# Finding the strain along [0001] under uniaxial stress that gives TiMoSe4 (P-6m2) a chosen volume per atom

At which strain along [0001] under uniaxial stress does the volume per atom of TiMoSe4 (P-6m2) reach 20.57 Å³, within 0.03 Å³? Calculations with PBE+D3(BJ) in the unnamed code answer this. The search is limited to the settings -1.5, -0.75, 0, +0.75 and +1.5 %, since runs are possible there and nowhere else.

Starting at +0.75 %, the calculation gives 20.44 Å³. The current result is too low, and stretching a crystal usually gives it more volume. The search therefore continues with +1.5 %, which gives 20.58 Å³. That meets the target within the tolerance, so the search finishes with two runs. By interpolation, the setting for exactly 20.57 Å³ is about +1.446 %.